We wanted to find the biaxial strain in the (110) plane at which Ge (diamond) had a mean nearest-neighbour distance of 2.4444 Å, give or take 0.0030 Å. For that we ran PET-OMat-S in UPET. Only the settings -3, -2, -1 and 0 % are admissible for the calculations.

To begin with we ran at 0 %, and the result was 2.4977 Å. At this point the value was too high. We knew that stretching a crystal usually moves its atoms apart, so we moved to −2 %, which gave 2.4613 Å. We drew a straight line through the last two points, which hit the target near −2.9 %. We ran at −3 %, the closest setting we had, and got 2.4443 Å. That was within the tolerance, so we stopped there.